### Finding the biaxial strain in the (0001) plane that gives Zr4C3N (R-3m) a chosen mean nearest-neighbour distance

The goal here is to find the biaxial strain in the (0001) plane at which Zr4C3N (R-3m) has a mean nearest-neighbour distance of 2.286 Å, within 0.001 Å. We answer this with PBEsol, using VASP 6.6.1. The set of allowed settings is limited to -2.25, -1.5, -0.75 and 0 %.

As a starting point, we take 0 %. The result is 2.301 Å. At this point the value is too high. It is known that stretching a crystal usually moves its atoms apart, so the search moves to −0.75 %. The result there is 2.293 Å. A linear estimate from the last two runs puts the target near −1.41 %. The nearest setting we can use is −1.5 %. It gives 2.286 Å. This meets the tolerance, and the search finishes.